This search targets a lattice parameter a of 24.72 Å (within 0.10 Å) for AlB3N4 (C2/m), varying the pressure. All runs use r2SCAN+D3(BJ) in VASP. Runs can be performed at 0, 2, 4 and 6 GPa, but not at any intermediate setting.

We start at 0 GPa, which gives 27.03 Å.
So far the value is too high. We know that pressure usually shortens the lattice parameters, so the search continues with 4 GPa and obtains 24.74 Å.
This lies within the tolerance, which completes the search.